The aim is to find the share of Hf replaced by Ti at which the density of states near the Fermi level of Hf8C5 (R-3m) reaches 0.473 states/eV per atom, to within 0.005 states/eV per atom. The density of states near the Fermi level is calculated with revTPSS in VASP 6.6.1. All crystal structures were relaxed beforehand with r2SCAN. Calculations are available only at the following settings: 0, 12.5, 50, 75 and 100 %.

Starting at 50 %, the result is 0.460 states/eV per atom.
The value is too low. As a single run gives no direction, a second is made at 12.5 %, giving 0.416 states/eV per atom.
The change was in the wrong direction. Going to the other side, to 75 %, gives 0.475 states/eV per atom.
This is within the tolerance, and the search ends after three runs.